The task is to pick out, from 9 crystals of two elements, a crystal whose volume per atom is 14.66 Å³ within 0.70 Å³. Candidates are run one after another with PBE in the unnamed plane-wave code.

Before starting, the mean atomic mass of each crystal is available, as follows.

| candidate | structure | mean atomic mass (u) |
|---|---|---|
| Na2Hf | cubic Laves | 74.8 |
| Ta2Al5 | Cmmm | 71.0 |
| AlAs4 | P2_1/c | 65.3 |
| HgTe | P3_121 | 164.1 |
| RbGe2 | I4_1/amd | 76.9 |
| Rh4Ir | I4/m | 120.8 |
| BP | Pmma | 20.9 |
| Zn6O | P-31c | 58.3 |
| Zn3H | C2/m | 49.3 |

Past results for crystals of two elements: where the mean atomic mass is higher, the volume per atom is mostly larger too. Choosing candidates on that basis.

First candidate: BP, volume per atom 10.17 Å³. Going to a higher mean atomic mass because the value is too low: Zn3H, mean atomic mass 49.3 u, result 12.56 Å³. A straight line through the last two results puts the target at a mean atomic mass of about 74.3 u. Nearest of those left is Na2Hf, at 74.8 u, and it gives 25.24 Å³. Linear estimate from the last two results: target near a mean atomic mass of 53.5 u. Closest remaining candidate is Zn6O (58.3 u). Result: 14.40 Å³. This meets the target. Crystal Zn6O, result 14.40 Å³, total four runs.